Goal: a band gap of 2.264 eV, within 0.200 eV. Candidates: 14 crystals that contain nitrogen. Method: LDA in CP2K 2026.2, one candidate per run. Known values of the mean atomic mass for all candidates:

\begin{tabular}{lr}
\hline
candidate & mean atomic mass (u) \\
\hline
ScAl3N4 (Pm-3m) & 22.7 \\
Sc2AlIn2N5 (R3m) & 41.7 \\
Y2AlN3 (Immm) & 41.1 \\
NaSi2N3 (Cmc2\_1) & 20.2 \\
Ge3N4 (Fd-3m) & 39.1 \\
Ni4N (P-43m) & 49.8 \\
GaB5As2N4 (Amm2) & 27.5 \\
Y2AlGa3In2N8 (Pm) & 47.2 \\
AlN (rock salt) & 20.5 \\
Al2B2SbN3 (Amm2) & 29.9 \\
Al3In2P4N (R3m) & 44.8 \\
GaInSb2N4 (Pm) & 60.5 \\
ZnGeN2 (R-3m) & 41.5 \\
Al2In4AsPN4 (Cm) & 56.3 \\
\hline
\end{tabular}

Earlier results for crystals that contain nitrogen help here. In these, the band gap is mostly smaller when the mean atomic mass is higher.

The calculation for Y2AlGa3In2N8 comes first. It gives a band gap of 1.102 eV. The value is too low. A lower mean atomic mass should help, so we try Ge3N4 (39.1 u). It gives 2.202 eV. The result meets 2.264 eV. This is the crystal we sought, found after two runs.